### Volume per atom across crystals that contain oxygen and the search for a target value

The question here is which of 11 crystals that contain oxygen has a volume per atom of 12.30 Å³, within 0.20 Å³. The volume per atom is calculated with r2SCAN in the unnamed plane-wave code, one candidate at a time. Here are the candidates with their mean atomic masses, which are known in advance:

| candidate | mean atomic mass (u) |
|---|---|
| V2CoO4 (spinel) | 32.1 |
| SnO2 (I4_1/amd) | 50.2 |
| Co2As2O7 (C2/m) | 34.5 |
| Zr3SnPb2O9 (P-3m1) | 63.4 |
| HgO (rock salt) | 108.3 |
| Sr3V2O8 (R-3m) | 37.9 |
| WSnO5 (Pmc2_1) | 54.6 |
| Y4S3O3 (P2/m) | 50.0 |
| Ba2MnMoO6 (I4/mmm) | 52.2 |
| TiGe3O8 (Pmmm) | 32.8 |
| Y2O3 (Pbcn) | 45.2 |

The choice was guided by earlier results for crystals that contain oxygen, where those with a higher mean atomic mass mostly had a larger volume per atom.

The first candidate was Y4S3O3, with a volume per atom of 18.71 Å³.

Too high, so the search moved to a lower mean atomic mass. The next candidate, V2CoO4 with 32.1 u, gave 10.53 Å³.

The linear estimate from the last two results is a mean atomic mass of about 36.0 u. The remaining candidate nearest to that is Co2As2O7, at 34.5 u, and it gave 11.90 Å³.

The result lies below the target. The next candidate was Sr3V2O8, with a higher mean atomic mass of 37.9 u, and it gave 14.06 Å³.

The short version is that the search found nothing. Its guiding rule and the values we have so far point to a mean atomic mass between 34.5 u and 37.9 u for the crystal we are after. Among the candidates still untried, none has a value in that interval. Of everything we computed, Co2As2O7 was nearest, at 11.90 Å³.